The uniaxial stress of AlInAsP (Pmm2) should come to 1.27 GPa, within 0.20 GPa. The question is which strain along [100] under uniaxial stress achieves this, and PBEsol calculations in SIESTA settle it. Runs were possible at a fixed set of values, namely -2, -1, +1 and +2 %.

The search begins at -2 %, which gives -1.98 GPa. The result is too low. Basic physics says that more stretching needs more tensile stress. This makes +1 % the sensible next setting. It returns 0.94 GPa. Right direction, not far enough. The search continues at +2 %, which yields 1.83 GPa. No setting hits the target. The results for +1 % and +2 %, two neighbouring settings, bracket 1.27 GPa. Both miss by more than the tolerance. The nearest is +1 %, which gives 0.94 GPa. Drawing a straight line between the two results puts the target at roughly +1.4 %.